# Finding a crystal with a set longitudinal speed of sound among crystals of space group Im-3m

To find the crystal among 9 crystals of space group Im-3m whose longitudinal speed of sound is 3.68 km/s, within 0.10 km/s, the candidates were calculated one by one with the unnamed code at the r2SCAN level.

The volume per atom of each candidate is already known from earlier calculations and is listed in the table below.

```
candidate  volume per atom (Å³)
La4Mg3Zn                 30.048
TaW7                     16.108
Al4CoRu3                 12.848
Li4MgHg3                 17.873
Al3GaCo4                 11.310
Sc4AlRu3                 16.951
Al4Rh3Ru                 13.168
Nb3W5                    16.559
Al4Ni3Ru                 12.160
```

Previous results for crystals of space group Im-3m reveal a tendency for a larger volume per atom to accompany a lower longitudinal speed of sound, and the candidates were chosen with this in mind. I started with Al4Rh3Ru, and its longitudinal speed of sound comes out as 6.90 km/s. Since the result is too high, I chose a crystal with a larger volume per atom next, namely La4Mg3Zn (30.048 Å³), and it gives 3.72 km/s. This value is sufficiently close to the target, so this crystal is the one the search was aiming for.